Identifying, among films with (11-20) faces, a crystal of given surface energy

The task is to find which of 9 films with (11-20) faces has a surface energy of 0.67 J/m², within 0.09 J/m². The surface energy is calculated for one candidate at a time with LDA in the unnamed code.

The table below lists the mean nearest-neighbour distance of each candidate, taken from earlier calculations.

\begin{tabular}{lrrr}
\hline
candidate & crystal structure & film & mean nearest-neighbour distance (Å) \\
\hline
Li3Sb(11-20) & P6\_3/mmc & 11.4 Å & 2.615 \\
MoN(11-20) & P6\_3/mmc & 4.2 Å & 2.044 \\
Ga3AsP2(11-20) & P3m1 & 3.9 Å & 2.287 \\
MgSnTeS(11-20) & R3m & 14.2 Å & 2.610 \\
CaMn2AsP(11-20) & P3m1 & 7.5 Å & 2.344 \\
Au2PtIr(11-20) & P-6m2 & 8.3 Å & 2.610 \\
HfTiTaN3(11-20) & P3m1 & 4.6 Å & 2.079 \\
Ga2BiAs(11-20) & R3m & 6.3 Å & 2.502 \\
TiAlO3(11-20) & R3c & 7.4 Å & 1.846 \\
\hline
\end{tabular}

Among films with (11-20) faces, a larger mean nearest-neighbour distance has in earlier results mostly gone with a lower surface energy, and the choice is made accordingly. TiAlO3(11-20) is calculated first. Its surface energy is 1.80 J/m². As the result lies above the target, HfTiTaN3(11-20) is chosen next for its larger mean nearest-neighbour distance of 2.079 Å. It yields 3.06 J/m². For HfTiTaN3(11-20), the result departs from the target instead of approaching it. This indicates that the mean nearest-neighbour distance does not account for everything. The search continues nonetheless. As the result lies above the target, Li3Sb(11-20) is chosen next for its larger mean nearest-neighbour distance of 2.615 Å. It yields 0.67 J/m². This meets the target within the tolerance, and the crystal sought is thus identified.